### Finding the biaxial strain in the (0001) plane that gives Hg2SeS (P3m1) the wanted volume per atom

We look for the biaxial strain in the (0001) plane at which Hg2SeS (P3m1) has a volume per atom of 28.4 Å³, within 0.1 Å³, and run PBE calculations in GPAW 26.7.0 to find it. Only -2.25, -1.5, -0.75 and 0 % are available as settings for the runs.

Starting at 0 %, we obtain 28.9 Å³.

So far the result is too high. We know that stretching a crystal usually gives it more volume, so the next run uses −1.5 % and gives 28.4 Å³.

The result falls within the tolerance, and we stop after two runs.